Which shear strain between [0001] and [11-20] gives Y2O3 (P-3m1) a minimum direct gap of 4.32 eV, within 0.01 eV? This is found by calculation, with PBEsol in Elk. The structures had been relaxed beforehand with r2SCAN. No setting other than 0, +1.8, +3.6 and +5.4 % can be run.

The search begins at +3.6 %, which gives 4.36 eV.

The value is above the target. With only one run the direction is unclear, so +1.8 % is tried next, giving 4.39 eV.

A straight line through the last two runs reaches the target at about +6.0 %. The nearest available setting, +5.4 %, gives 4.30 eV.

No available setting reaches 4.32 eV within the tolerance. The target sits between the neighbouring settings +3.6 % and +5.4 %, and a straight line between their results meets it at about +4.8 %. The nearer of the two is +5.4 %, which gives 4.30 eV.